Calculations with PBEsol (VASP) were used to establish which pressure brings the elastic constant C44 of CaMg2Sb2 (P-3m1) to 33.98 GPa, with a tolerance of 0.70 GPa. Runs are restricted to 0, 2, 4, 6 and 8 GPa.

Starting at 0 GPa, the calculation yields 29.63 GPa. The first run was made at one end of the available range, and its result was too low. Only settings on one side of it therefore remain, and the next run uses 4 GPa, which gives 37.49 GPa. From a straight line through the two most recent results, the target should be met at roughly 2.2 GPa. At 2 GPa, the nearest available setting, the result is 34.07 GPa. That is close enough to 33.98 GPa, and the search concludes after three runs.

The table below collects every run from the preceding text, in the order of execution.

```
pressure (GPa)  C44 (GPa)
0                   29.63
4                   37.49
2                   34.07
```